**A screen of films that contain tellurium by electron affinity**

The target is an electron affinity of 3.77 eV, within 0.03 eV. There are 12 films that contain tellurium to choose from. Candidates are calculated one by one, using PBEsol in Quantum ESPRESSO 7.5. Earlier calculations give the band gap of each candidate. The table lists them.

| candidate | crystal structure | film | band gap (eV) |
|---|---|---|---|
| Sc2GeTe3Se(100) | Imm2 | 11.4 Å | 0.394 |
| Zn4TeSe3(10-10) | – | 14 Å, Te at the surface | 0.988 |
| Mg5TeS4(11-20) | R-3m | 7.5 Å | 1.086 |
| MgZnCdTe3(10-10) | P6_3mc | 11.6 Å | 1.552 |
| Ge4TeSeS2(010) | Cm | 9.9 Å | 0.628 |
| Pb4Te2SeS(010) | C2/m | 11.0 Å | 0.172 |
| Zn6Te5Se(100) | C2 | 12.7 Å | 1.578 |
| HgPbTeS(11-20) | R3m | 4.8 Å | 1.708 |
| Zn4TeSe2S(11-20) | P3m1 | 6.0 Å | 2.211 |
| Be3Te2S(110) | – | 12 Å, S at the surface | 1.495 |
| PdPtTe2(11-20) | R3m | 4.0 Å | 0.312 |
| Zn5TeSeS3(100) | Imm2 | 5.9 Å | 1.352 |

The choice is guided by earlier results. In films that contain tellurium, the band gap and the electron affinity mostly move in opposite directions. A larger band gap points to a smaller electron affinity.

Zn4TeSe2S(11-20) is calculated first. The result is 3.52 eV.

The value falls short. So the search moves to a smaller band gap. Next is HgPbTeS(11-20), with 1.708 eV. It yields 3.50 eV.

Against the rule of thumb, HgPbTeS(11-20) moved the result away from the target. The band gap is not the only factor. The search continues. As the last result was too low, the search moved to a smaller band gap and took Zn5TeSeS3(100) (1.352 eV), giving 3.76 eV.

The search ends here. This crystal is the one sought.